We seek the biaxial strain in the (0001) plane at which the volume per atom of MgZnO2 (R3m) equals 11.7 Å³ to within 0.1 Å³. The calculations use rigid-ion Morse as implemented in LAMMPS 22 Jul 2025. Runs are limited to -1.2, 0, +1.2 and +2.4 %, and no intermediate settings are available.

The first run, at 0 %, gives 11.9 Å³. Physically, stretching a crystal usually gives it more volume. As the value so far is too high, the next run was made with −1.2 %, which yields 11.7 Å³. The result is within the tolerance of the target value, so no further runs are needed.